# Finding a crystal with a chosen density among crystals that contain oxygen

We search 11 crystals that contain oxygen for a density of 4.452 g/cm³, allowing 0.200 g/cm³ either way. One candidate at a time, the density is calculated with CHGNet 0.3.0 in the chgnet package.

Here is the mean atomic mass of each candidate, known before the search begins.

<table>
<tr><th>candidate</th><th>structure</th><th>mean atomic mass (u)</th></tr>
<tr><td>SiO2</td><td>C222_1</td><td>20.03</td></tr>
<tr><td>SiO2</td><td>P6_322</td><td>20.03</td></tr>
<tr><td>Ba2TiRuO6</td><td>P4/mmm</td><td>51.96</td></tr>
<tr><td>SnO2</td><td>P4_2/mnm</td><td>50.24</td></tr>
<tr><td>Sr2ZrMnO6</td><td>P4/mmm</td><td>41.74</td></tr>
<tr><td>Hf3GeO8</td><td>P-43m</td><td>61.34</td></tr>
<tr><td>TiMnO3</td><td>R3c</td><td>30.16</td></tr>
<tr><td>Li2TaVO6</td><td>R-3</td><td>34.18</td></tr>
<tr><td>TaVO4</td><td>I-4m2</td><td>49.31</td></tr>
<tr><td>Sr4MgCr3O10</td><td>I-4m2</td><td>38.38</td></tr>
<tr><td>GaCuW2O8</td><td>P2</td><td>52.41</td></tr>
</table>

Earlier results show that, for crystals that contain oxygen, the density is mostly higher where the mean atomic mass is higher. This is the rule we use to pick candidates.

The search opens with SnO2, whose calculated density is 6.623 g/cm³.

The value lies above the target, so we turn to Sr4MgCr3O10, whose mean atomic mass of 38.38 u is lower. It comes out at 4.812 g/cm³.

Drawing a straight line through the last two results, we expect the target near a mean atomic mass of 36.02 u. The closest remaining candidate is Li2TaVO6, at 34.18 u, which gives 5.488 g/cm³.

Li2TaVO6 did not behave as the rule of thumb suggested: its result moved away from the target. So the mean atomic mass is not the whole story, and we keep searching. We are too high, which points to a crystal with a lower mean atomic mass. With 30.16 u, TiMnO3 fits, and it gives 4.523 g/cm³.

This is the crystal that meets the target, found after four runs.